Looking for the strain along [001] under uniaxial stress that gives MnFeNi3Pd3 (Pmm2) a volume per atom of 13.14 Å³ (within 0.01 Å³). Using PET-OMat-S in UPET 0.3.1. The available settings are 0, +0.8, +1.6 and +2.4 %. Nothing in between can be run.

First calculation at 0 % gives 13.08 Å³. The result is too low. From physics, stretching a crystal usually gives it more volume. So the search goes to +0.8 %. It gives 13.11 Å³. A line through the last two points hits the target near +1.60 %. Closest option is +1.6 %. Got 13.14 Å³. The result is within the tolerance. The search is finished after three runs.

The runs above, listed in order:

```
strain (%)  volume per atom (Å³)
0                          13.08
0.8                        13.11
1.6                        13.14
```